## Determination of the biaxial strain in the (010) plane at which ZrTiPb2O6 (Pmm2) attains a specified density

At which biaxial strain in the (010) plane does the density of ZrTiPb2O6 (Pmm2) come to 7.745 g/cm³, to within 0.010 g/cm³? This is answered here by r2SCAN calculations using VASP 6.6.1. The available settings are restricted to 0, +0.5, +1 and +1.5 %.

The first run, at +1 %, gives 7.716 g/cm³. Because stretching a crystal usually lowers its density, a value that is too low indicates on which side the search should continue. Accordingly, 0 % is tried next, and 7.818 g/cm³ is obtained.

On a straight line through the last two results the target lies near +0.72 %. This is approximated by +0.5 %, which gives 7.766 g/cm³. The search ends without a suitable setting. The neighbouring settings +0.5 % and +1 % give results on either side of the target, 7.745 g/cm³, and both lie outside the tolerance. The nearest result, 7.766 g/cm³, belongs to +0.5 %. Linear interpolation places the target at about +0.71 %.